Problem: find a crystal among 14 crystals that contain oxygen with a band gap of 2.926 eV, within 0.100 eV. Method: calculate the band gap with PBE in the unnamed code, candidate by candidate. The table below lists the formation energy of every candidate, taken from earlier calculations.

```json
[
  {"candidate": "Ti2Sn3O10", "structure": "Cmm2", "formation energy (eV/atom)": -2.15},
  {"candidate": "VSn2SbO6", "structure": "Amm2", "formation energy (eV/atom)": -1.56},
  {"candidate": "ScInO3", "structure": "R3c", "formation energy (eV/atom)": -2.50},
  {"candidate": "La2Al3BiO9", "structure": "P-3m1", "formation energy (eV/atom)": -2.84},
  {"candidate": "HfTiPb2O6", "structure": "Pmm2", "formation energy (eV/atom)": -2.40},
  {"candidate": "SrCaSn2O6", "structure": "I-42m", "formation energy (eV/atom)": -2.17},
  {"candidate": "Sn4S7O", "structure": "P1", "formation energy (eV/atom)": -0.32},
  {"candidate": "SrNd4PbO8", "structure": "Amm2", "formation energy (eV/atom)": -2.87},
  {"candidate": "RuO2", "structure": "rutile", "formation energy (eV/atom)": -1.02},
  {"candidate": "Cr2AlO4", "structure": "I4_1/amd", "formation energy (eV/atom)": -2.08},
  {"candidate": "Sc2ZnO4", "structure": "spinel", "formation energy (eV/atom)": -2.90},
  {"candidate": "MgZn3O4", "structure": "Pm", "formation energy (eV/atom)": -1.72},
  {"candidate": "LiGaO2", "structure": "P6_3/mmc", "formation energy (eV/atom)": -1.78},
  {"candidate": "Zr2Ge2SeO", "structure": "P4mm", "formation energy (eV/atom)": -1.16}
]
```

The choice is guided by earlier results for crystals that contain oxygen, in which a higher formation energy mostly comes with a smaller band gap.

For the first candidate, Sn4S7O, the calculation gives 0.000 eV. Since the value is too low, we choose Ti2Sn3O10, whose formation energy is lower, at -2.15 eV/atom. Its result is 1.803 eV. Too low. A lower formation energy should help, so the next candidate is SrNd4PbO8, with a formation energy of -2.87 eV/atom. It gives 0.543 eV. This runs against the rule of thumb: SrNd4PbO8 takes us further from the target. Other factors besides the formation energy play a part, so the search goes on. To bring the value up, we pick a crystal whose formation energy is lower: Sc2ZnO4, at -2.90 eV/atom. The result is 3.011 eV. Its value matches the target of 2.926 eV within the tolerance, and the search stops after four runs.